For WMoSi4 (C2/m) we ask which thickness of a film with (100) faces gives a density of states near the Fermi level of 1.113 states/eV per atom within 0.040 states/eV per atom. The answer comes from a series of optB88-vdW calculations carried out in CP2K. Keep in mind that the structures were not relaxed with the same method: the relaxation was done with PBEsol. The available settings are 3.9, 7.8, 11.7 and 15.6 Å, and no others can be used for a run.

We start at 15.6 Å and obtain 0.273 states/eV per atom. With the first run at one end of the range giving too low a value, the search can only continue toward the other end. The next step is 11.7 Å, which yields 0.364 states/eV per atom. Right direction, not yet far enough. Going on to 3.9 Å gives 1.125 states/eV per atom. With this, we are within the tolerance of the target, and no further runs are needed.